I wanted to find the biaxial strain in the (010) plane at which Y6TaNbO14 (C2/m) has a volume per atom of 13.462 Å³, give or take 0.020 Å³, and used SevenNet-l3i5+D3(BJ) in SevenNet 0.13.0 to get there. Runs are only possible at -1.5, -0.75, 0, +0.75 and +1.5 %, so I'll stick to those.

First I tried 0 %. That gives 13.342 Å³.

The current value is too low. I went to +0.75 % because stretching a crystal usually gives it more volume, and that run returned 13.456 Å³. That meets the target within the tolerance, after two runs.